This search examines 11 bromine-doped crystals for a change in volume per atom of -1.20 %, with a tolerance of 0.20 %. Each candidate is calculated individually with PBE, using Quantum ESPRESSO 7.5.

For each candidate, the distance to the site's neighbours is available from earlier calculations. The values are as follows.

| candidate | crystal structure | defect | mean distance to neighbours (Å) |
|---|---|---|---|
| MgZnO2 | P3m1 | Br-doped, cell of 32 atoms | 2.470 |
| ZrGeTe | P4/nmm | Br-doped, cell of 24 atoms | 3.278 |
| MgCd2Te2Se | P3m1 | Br-doped, cell of 24 atoms | 2.964 |
| LaCl3 | P6_3/m | Br-doped, cell of 24 atoms | 3.393 |
| RbI | rock salt | Br-doped, cell of 32 atoms | 3.625 |
| ZnS | wurtzite | Br-doped, cell of 36 atoms | 2.681 |
| Co3Sn2S2 | R-3m | Br-doped, cell of 28 atoms | 2.349 |
| Rb2TeS | P3 | Br-doped, cell of 36 atoms | 3.396 |
| NaS | P6_3/mmc | Br-doped, cell of 32 atoms | 2.912 |
| ZrHfGe2S2 | P4mm | Br-doped, cell of 24 atoms | 2.848 |
| SnS2 | Fd-3m | Br-doped, cell of 24 atoms | 2.925 |

The choice of candidates is guided by earlier results for bromine-doped crystals, in which a larger distance to the site's neighbours mostly accompanies a smaller change in volume per atom.

The search begins with Br-doped LaCl3, which gives 0.98 %. As the result exceeds the target, the next candidate should have a larger distance to the site's neighbours. Br-doped RbI, at 3.625 Å, is chosen and yields -1.08 %. This crystal therefore meets the target of -1.20 %, and the search concludes after two runs.